# Which of the films with (100) faces that contain germanium has the wanted work function

This section searches 11 films with (100) faces that contain germanium for one with a work function of 4.840 eV. A deviation of 0.050 eV is allowed. Each candidate is calculated separately with PBEsol in the unnamed code. The table below lists the mean nearest-neighbour distance of each candidate. These values come from earlier calculations.

```
candidate       crystal structure                     film  mean nearest-neighbour distance (Å)
Co3PtGe4(100)                   –  11 Å, Pt at the surface                               2.3605
Ge4Sn3Pb(100)                   –  11 Å, Pb at the surface                               2.7248
WSiGe(100)                   I4mm                    4.9 Å                               2.5104
Co5Si3Ge2(100)               C2/m                    6.0 Å                               2.3009
Cu2GeTeS2(100)               Imm2                    5.9 Å                               2.2742
LaNi2Ge2(100)              I4/mmm                    8.3 Å                               2.4473
CoRuSiGe(100)                P2_1                    4.6 Å                               2.3469
Ni2SiGe(100)                 P2_1                    4.6 Å                               2.3281
BaCo2Ge2(100)              I4/mmm                    5.9 Å                               2.4350
V2CoRuGe2(100)             Pmn2_1                    5.7 Å                               2.3641
Hf2Ge2SbP(100)                  –    8 Å, P at the surface                               2.6768
```

The choice of candidate follows earlier results. For films with (100) faces that contain germanium, the work function mostly falls as the mean nearest-neighbour distance rises.

1. The first candidate is V2CoRuGe2(100). Its work function comes out as 4.558 eV.
2. The value lies below the target. A crystal with a smaller mean nearest-neighbour distance is therefore next. This is Co5Si3Ge2(100), at 2.3009 Å. The result is 4.846 eV.

The result lies within the tolerance. This crystal is the answer, found after two runs.